# Target ionisation energy among films with (001) faces that contain oxygen

Which of 15 films with (001) faces that contain oxygen has an ionisation energy of 5.07 eV, within 0.20 eV? I calculate the ionisation energy with r2SCAN in VASP, one candidate at a time. The table gives the mean nearest-neighbour distance of each candidate, taken from earlier calculations.

```
candidate    crystal structure    film  mean nearest-neighbour distance (Å)
CdO(001)             rock salt  14.1 Å                                2.358
MoO2(001)                Fd-3m   8.1 Å                                1.945
HfSnO4(001)             P2_1/c   8.0 Å                                2.002
NaIO4(001)              I4_1/a  14.7 Å                                1.891
BaO2(001)               I4/mmm  10.1 Å                                1.887
ZrTiO4(001)               P2_1  10.2 Å                                1.937
NaBrO3(001)              P2_13  13.3 Å                                1.805
NaReO4(001)             I4_1/a  11.5 Å                                1.865
HfTiO4(001)               C2/m  19.6 Å                                1.900
PbO2(001)               rutile   5.1 Å                                2.044
SiGeO4(001)            P-42_1m   5.6 Å                                1.684
BeO(001)              P4_2/mnm   8.1 Å                                1.571
CsClO4(001)              F-43m   4.0 Å                                1.759
GeO2(001)               rutile   4.3 Å                                1.778
ScTaO4(001)               P2_1  15.4 Å                                2.000
```

In earlier results for films with (001) faces that contain oxygen, the ionisation energy mostly falls as the mean nearest-neighbour distance rises, so a larger mean nearest-neighbour distance points to a lower ionisation energy. I picked candidates on that basis.

1. The first candidate is SiGeO4(001), with an ionisation energy of 8.38 eV.
2. That is too high, so I take a crystal with a larger mean nearest-neighbour distance next: PbO2(001), with 2.044 Å. It gives 6.61 eV.
3. The last two results, joined by a straight line, suggest a mean nearest-neighbour distance of about 2.357 Å. I take CdO(001) (2.358 Å) as the nearest candidate left and get 5.00 eV.

This is the crystal I was looking for.